The goal is a lattice parameter c of 3.2609 Å for MoB2 (P6/mmm), within 0.0050 Å. We vary the pressure and calculate with PET-MAD-S 1.6 in UPET. Calculations are available only at 0, 4, 8, 12 and 16 GPa.

A first run at 0 GPa yields 3.3157 Å.

The value so far is too high. Since pressure usually shortens the lattice parameters, the next run uses 8 GPa. It gives 3.2605 Å.

The target is reached within the tolerance. In total, two runs were made.

An interpolation between the runs places exactly 3.2609 Å at about 7.94 GPa.